Which of the crystals that contain germanium has the wanted band gap

Calculations with PBE+D3(BJ) in Quantum ESPRESSO are used to find which of 10 crystals that contain germanium reaches a band gap of 2.920 eV, within 0.100 eV. We go through the candidates one by one.

For every candidate, the volume per atom is already known from earlier calculations. Here they are.

| candidate | structure | volume per atom (Å³) |
|---|---|---|
| BaAlGe | P-6m2 | 27.699 |
| SiGeAs2Cl2 | C2 | 29.342 |
| SiGeO4 | Cmmm | 8.717 |
| Ge2P2Te | P-3m1 | 22.492 |
| GeO2 | P6_222 | 16.619 |
| Au4Ge3 | R-3m | 18.451 |
| Ge2CO2 | I-4m2 | 12.204 |
| Si3GeO8 | Cmmm | 8.310 |
| CdAg2GeO4 | P-3m1 | 12.955 |
| GeSnSe4 | P2/m | 23.799 |

Earlier results for crystals that contain germanium show that those with a larger volume per atom mostly have a smaller band gap. We use this to guide the choice.

We begin with GeSnSe4. Its band gap comes out as 0.000 eV. That is too low, so next we pick a crystal with a smaller volume per atom: SiGeO4, at 8.717 Å³. It gives 2.959 eV. That value is near enough to the target, and we stop here with this crystal.